Using PBEsol in VASP 6.6.1, we search for the biaxial strain in the (100) plane at which the strain normal to the plane of Re2MoO9 (P4/mmm) equals -0.16 % within 0.03 %. At present, runs can be done only at -2, -1, +1 and +2 %.

At -1 %, the first run gives 0.18 %. It is known that a crystal that is stretched in a plane usually gets thinner across it. With the value too high, the next setting is +2 %, and it gives -0.32 %. A linear estimate from the last two runs puts the target near +1.0 %. We run at +1 %, the closest available setting, and get -0.17 %. That lies within tolerance of the target of -0.16 %. The search ends after three runs.